## Adjustment of the density of NbAlFe2 (Heusler) through the biaxial strain in the (001) plane

Runs at different values of the biaxial strain in the (001) plane were performed with PBEsol in GPAW in order to bring the density of NbAlFe2 (Heusler) to 7.79 g/cm³, within 0.02 g/cm³. The settings accessible to the calculations are restricted to -1.5, -0.75, 0, +0.75 and +1.5 %.

A first run at 0 % gives 7.65 g/cm³. Because stretching a crystal usually lowers its density, and the current value is too low, the search was moved to -0.75 %. There, 7.72 g/cm³ was obtained. The last two runs define a straight line that meets the target near -1.50 %. The closest setting that can be used is -1.5 %, which gives 7.80 g/cm³. This is within the tolerance of the target, 7.79 g/cm³, and the search was ended after three runs.